In this example, the shear strain between [1-100] and [0001] is sought at which the mean nearest-neighbour distance of GeSn2Te3 (P-3m1) reaches 2.999 Å, within 0.003 Å. The question is answered by calculations with PBEsol in GPAW. Calculations can be run only at the following settings: 0, +1.2, +2.4 and +3.6 %.

First, the calculation is run at 0 %, giving 3.051 Å.
A value that is too high was found at the first setting, which lies at the edge of the available range. All remaining candidates are on one side of it. +2.4 % is therefore chosen, and the result is 3.018 Å.
A linear estimate from the last two runs puts the target at about +3.8 %. Since the nearest setting that can be used is +3.6 %, the next run is made there. It gives 3.001 Å.
The target is therefore met within the tolerance, and the search ends here after three runs.